### Finding the share of Sn replaced by Zr that gives SnO2 (Pa-3) a chosen transverse speed of sound

For SnO2 (Pa-3), what share of Sn replaced by Zr gives a transverse speed of sound of 4.15 km/s within 0.05 km/s? Calculations with rigid-ion Morse, done in LAMMPS, will tell us. Runs were not possible at arbitrary settings. We could use 0, 25, 50, 75 and 100 % and no others.

We begin at 25 % and obtain 4.34 km/s.

This is too high, and a single run does not tell us which way to go. So we make a second run, at 0 %, which gives 4.15 km/s. This result meets the target within the tolerance, so we stopped the search at this point.